## Finding the pressure at which BaAgBi (P6_3/mmc) reaches a target density

For BaAgBi (P6_3/mmc), we look for the pressure that gives a density of 7.82 g/cm³ within 0.01 g/cm³. Each run is a calculation with r2SCAN in VASP. Each run must use one of the following settings: 0, 0.5, 1 and 1.5 GPa.

At 0 GPa, the calculation yields 7.52 g/cm³. The value obtained so far is too low. Since pressure raises the density, the next run uses 0.5 GPa, which gives 7.62 g/cm³. A straight line through the last two runs reaches the target at about 1.50 GPa. The nearest available setting is 1.5 GPa, which gives 7.81 g/cm³. The result falls within the tolerance, and the search stops after three runs.